We want a crystal with a formation energy of -2.131 eV/atom, within 0.100 eV/atom, from a list of 12 crystals of space group C2. Method: SevenNet-l3i5, program: SevenNet, one candidate per run.

The table below gives the mean nearest-neighbour distance of each candidate, taken from earlier calculations.

```
candidate     mean nearest-neighbour distance (Å)
Zr3Hf3Ti2O16                                 1.99
Li6TaNbO16                                   1.71
B3AsO6                                       1.42
HfTiSi2Ge2                                   2.65
HfSi3O8                                      1.65
LuYSi2O7                                     1.75
TiNbSi3Ge                                    2.58
AlAgTeS                                      2.48
Hf2Ta3WC6                                    2.22
ZrTiSi3Ge                                    2.63
ScInSiGeO7                                   1.77
Zr2HfTiS2O6                                  2.04
```

For crystals of space group C2, past results show mean nearest-neighbour distance and formation energy mostly rising together: a larger mean nearest-neighbour distance, a higher formation energy. That steers the search.

Starting with Li6TaNbO16: -1.351 eV/atom.

The last result is above the target, so the search moves to a smaller mean nearest-neighbour distance. B3AsO6, with 1.42 Å, gives -2.092 eV/atom.

That matches -2.131 eV/atom within the tolerance, so this is our crystal.